### Finding the pressure that gives Al4CuPt (Cmmm) a target mean nearest-neighbour distance

Question: at which pressure does the mean nearest-neighbour distance of Al4CuPt (Cmmm) reach 2.448 Å, within 0.004 Å? Calculations with r2SCAN in VASP answer it. The only available settings are 0, 3, 6, 9 and 12 GPa.

A first run at 0 GPa yields 2.524 Å.

Because pressure usually brings the atoms closer together, a value that is too high points to 6 GPa as the next setting. It gives 2.483 Å.

From the last two runs, a straight line points to about 11.1 GPa. Running at the nearest setting, 12 GPa, gives 2.449 Å.

The result is within tolerance, which ends the search after three runs.